### The biaxial strain in the (0001) plane at which Fe5Si3 (P6_3/mcm) attains a chosen density

We ask at which biaxial strain in the (0001) plane the density of Fe5Si3 (P6_3/mcm) reaches 7.210 g/cm³, within 0.020 g/cm³, and answer this with PBEsol calculations in VASP. Runs are available at -3.6, -2.4, -1.2 and 0 % and at no other settings.

A first run at 0 % returns 6.886 g/cm³.

The value so far is too low. Since stretching a crystal usually lowers its density, the next run moved to −1.2 %, which gave 7.006 g/cm³.

From a straight line through the last pair of results, the target should be reached near −3.2 %. The nearest setting available to us is −3.6 %, and it yields 7.209 g/cm³.

This is within the tolerance of the target value, so the search ends here after three runs.